Among 12 selenium-doped crystals, one is sought whose substitution energy equals 3.23 eV to within 0.20 eV. Candidates are calculated one by one with r2SCAN in the unnamed plane-wave code.

For each candidate, the change in volume per atom is already available from previous calculations.

| candidate | crystal structure | defect | change in volume (%) |
|---|---|---|---|
| SrZn2Sb2 | P-3m1 | Se-doped, cell of 30 atoms | −0.615 |
| GaIn4SbP4 | R3m | Se-doped, cell of 30 atoms | 1.867 |
| Cs2RbF3 | Fmmm | Se-doped, −1.2% biaxial strain in the (110) plane, cell of 30 atoms | 2.484 |
| CdSiP2 | I-42d | Se-doped, cell of 32 atoms | 2.362 |
| PbO2 | Pa-3 | Se-doped, cell of 24 atoms | 5.375 |
| Ga4Sb2AsP | Pm | Se-doped, cell of 32 atoms | 1.677 |
| BeCd3S4 | P-43m | Se-doped, cell of 32 atoms | 0.894 |
| MgZn2Cd2S5 | R3m | Se-doped, cell of 40 atoms | 0.733 |
| MgWO4 | P2/c | Se-doped, cell of 24 atoms | 11.813 |
| MgTi2O5 | Cmcm | Se-doped, cell of 48 atoms | 3.034 |
| PbS | rock salt | Se-doped, cell of 32 atoms | 0.658 |
| SiC | P6_3mc | Se-doped, cell of 48 atoms | 1.498 |

Among selenium-doped crystals, a larger change in volume per atom has mostly gone with a higher substitution energy in earlier results. The choice of candidates follows this.

For the first candidate, Se-doped MgZn2Cd2S5, the calculated substitution energy is 0.48 eV. Since the value is too low, the search moves to a larger change in volume per atom. Se-doped MgTi2O5, with 3.034 %, gives 6.14 eV. Joining the last two results by a straight line gives a change in volume per atom of about 1.851 % for the target. Se-doped GaIn4SbP4, whose change in volume per atom is 1.867 %, is the nearest remaining choice and gives 0.29 eV. The last two results, taken on a straight line, point to a change in volume per atom near 2.453 %. The next candidate is therefore Se-doped Cs2RbF3, at 2.484 %, which gives 4.98 eV. To bring the value down, a candidate with a smaller change in volume per atom is taken: Se-doped CdSiP2, at 2.362 %. The result is 3.16 eV. This is the crystal sought. The search ends after five runs.